**A search for a target volume per atom of Ga3InO6 (Cm) by adjusting the strain along [001] under uniaxial stress**

The question here is which strain along [001] under uniaxial stress brings the volume per atom of Ga3InO6 (Cm) to 11.943 Å³ within 0.005 Å³. It is answered with PET-OMat-S calculations in UPET. At settings other than 0, +0.8, +1.6 and +2.4 %, no runs could be done.

We start at 0 %, which gives 11.909 Å³. Up to this point the value was too low. It is known that stretching a crystal usually gives it more volume, so the search moved to +1.6 % and obtained 11.974 Å³. From a straight line through the last two runs, the target should be reached near +0.84 %. The run at +0.8 %, the nearest available setting, gives 11.946 Å³. This is within the tolerance, so the search ended after three runs.